The task is to find the strain along [010] under uniaxial stress that brings the minimum direct gap of Ge2N2O (Cc) to 2.58 eV within 0.01 eV. I use PBEsol in VASP for each run. I can only carry out calculations at -0.5, 0, +0.5 and +1 % and at no other setting.

At 0 % I obtain 2.63 eV. Since the result is too high and a single run shows no direction, I add a run at -0.5 %. It yields 2.66 eV.

The straight line through the last two runs crosses the target at about +0.83 %. I therefore calculate at +1 %, the nearest setting, which yields 2.58 eV. With this I have met the target of 2.58 eV after three runs.